## Searching films with (111) faces for a target electron affinity

Among 8 films with (111) faces, we seek one with an electron affinity of 3.946 eV, allowing a deviation of 0.100 eV. Each candidate is calculated separately with HSE06, using VASP. The geometries come from an earlier relaxation with PBEsol and were kept as they were for the present calculations.

For each candidate, the band gap is already available from earlier calculations and is collected in the table that follows.

| candidate | crystal structure | film | band gap (eV) |
|---|---|---|---|
| C(111) | diamond | 16.4 Å, H-capped | 3.2 |
| Si3Cl(111) | – | 9 Å, H-capped, Cl at the surface | 1.6 |
| SrF2(111) | – | 10 Å, F at the surface | 8.2 |
| Cs2TiCl6(111) | Fm-3m | 11.8 Å | 3.7 |
| Si(111) | diamond | 15.7 Å, H-capped | 1.5 |
| Cs2GeCl6(111) | Fm-3m | 17.7 Å | 3.6 |
| Ge3F(111) | – | 10 Å, H-capped, F at the surface | 0.9 |
| Sr3Cl2F4(111) | – | 10 Å, Cl at the surface | 6.9 |

Earlier results for films with (111) faces show that those with a larger band gap mostly have a smaller electron affinity, and this guided the choice of candidates.

1. The first candidate is SrF2(111), which gives 1.079 eV.
2. Being below the target, this calls for a smaller band gap. The next candidate is therefore Cs2TiCl6(111), whose band gap of 3.7 eV leads to 3.842 eV.
3. A linear estimate from the last two results suggests a band gap of about 3.5 eV. Among the crystals not yet calculated, Cs2GeCl6(111) is the closest, at 3.6 eV, and its result is 3.904 eV.

With this the search ended, since this crystal meets the target of 3.946 eV, after three runs in total.